### Minimum direct gap of KTiCuN2 (P-4m2) as a function of biaxial strain in the (001) plane

We want the biaxial strain in the (001) plane at which KTiCuN2 (P-4m2) has a minimum direct gap of 1.25 eV, give or take 0.01 eV. I used PBEsol in GPAW 26.7.0 to find it. Any run would have to use one of -0.5, 0, +0.5 and +1 %.

Starting at -0.5 %, I got 1.39 eV. My first run sat at the very end of the available settings. Its value came out too high. So the search can only move in one direction. I ran 0 % next. The result is 1.32 eV. The linear estimate from the last two runs is about +0.50 %. I used +0.5 %, the closest setting, and got 1.26 eV. That is within the tolerance, so the search stops here.

This table gives each run in the order I made it.

```
strain (%)  minimum direct gap (eV)
-0.5                           1.39
0                              1.32
0.5                            1.26
```